Finding the biaxial strain in the (0001) plane that gives Al2AsP (R3m) the wanted strain normal to the plane

Here we search for the biaxial strain in the (0001) plane at which the strain normal to the plane of Al2AsP (R3m) equals 1.0 % to within 0.1 %, using MACE-MPA-0 in MACE 0.3.16. The workflow supports runs at -1.5, -0.75, +0.75 and +1.5 % and at no other settings.

We start at +0.75 %, which gives −0.5 %.
So far the result is too low. We know that a crystal that is stretched in a plane usually gets thinner across it, and that points the search toward −0.75 %. The run with −0.75 % gave 0.5 %.
Following a straight line through the last two runs, the target falls at about −1.50 %. So the next run is at −1.5 %, the nearest available setting, giving 1.1 %.
This is close enough to the target of 1.0 %, and the search ends after three runs.